Which of 12 crystals of space group P4/mmm that contain sulfur has a density of states near the Fermi level of 0.29 states/eV per atom, within 0.02 states/eV per atom? To answer this, we run PBEsol calculations in SIESTA, one candidate at a time. The following table shows the mean nearest-neighbour distance of the candidates, which earlier calculations provide.

```
candidate  mean nearest-neighbour distance (Å)
ZnPbSeS                                 2.8140
BaRuSO2                                 2.2758
Ti2GeSnS6                               2.5238
RuPbSO2                                 2.2182
Na2Mg3P2S                               2.6317
SrRuSO2                                 2.2224
GaInS2                                  2.7113
BaTi2SnS6                               2.5516
CaRuSO2                                 2.1893
CdSnS2                                  2.7917
HgPbTeS                                 2.9210
HgPbSeS                                 2.8803
```

Earlier results for crystals of space group P4/mmm that contain sulfur show that those with a larger mean nearest-neighbour distance mostly have a lower density of states near the Fermi level. I use this to guide the choice. The first candidate is Na2Mg3P2S, and its density of states near the Fermi level is 0.19 states/eV per atom. To raise the result, we look for a crystal with a smaller mean nearest-neighbour distance. Ti2GeSnS6, at 2.5238 Å, gives 0.37 states/eV per atom. The last two results suggest, by a straight line, a mean nearest-neighbour distance of about 2.5718 Å for the target. Among the candidates left, BaTi2SnS6 (2.5516 Å) is nearest, and its result is 0.30 states/eV per atom. The search stops here, after three runs, because this crystal meets the target closely enough.